Calculations with PET-OMAD-S in UPET 0.3.1 are used to identify the biaxial strain in the (0001) plane that brings the in-plane stress of Tl2SnAs2S6 (P-3) to −2.092 GPa, within 0.200 GPa. The set of permitted settings comprises -2.4, -1.2, +1.2 and +2.4 % and nothing beyond these.

At +1.2 %, the first run produces a value of 1.096 GPa.

The result so far is too high. The relation that more stretching needs more tensile stress determines the side on which the search continues, and the calculation at −2.4 % yields −2.086 GPa.

This agrees with the target within the tolerance, so no further calculation is required.